### Screening crystals of space group I-4m2 for a target effective electron mass

Which of 14 crystals of space group I-4m2 has an effective electron mass of 1.783 mₑ, within 0.060 mₑ? I calculate the effective electron mass candidate by candidate with PBE in GPAW.

From earlier calculations I already have the band gap for every candidate:

```
candidate     band gap (eV)
GeO2                    3.4
YScP2O8                 4.2
Hf2SiSnO8               3.4
HfGe2SnO8               2.1
KNaPdH4                 2.3
AlIn2As2P               0.5
ZrHfTiSiO8              3.7
CsRbSnBr2Cl4            2.0
CaMgNCl                 1.3
ZrHfSiGeO8              4.6
AlGa2N3                 2.1
Hf2SiGeO8               4.7
ZrSi2GeO8               1.2
Hf2SiPbO8               2.0
```

Guide for the search: among crystals of space group I-4m2, earlier results show that a larger band gap mostly comes with a larger effective electron mass. Run 1: Hf2SiPbO8, with an effective electron mass of 0.596 mₑ. The value is below the target. I move to ZrHfTiSiO8, whose band gap is larger (3.7 eV), and obtain 1.781 mₑ. The result is close enough to 1.783 mₑ, so this crystal is my answer.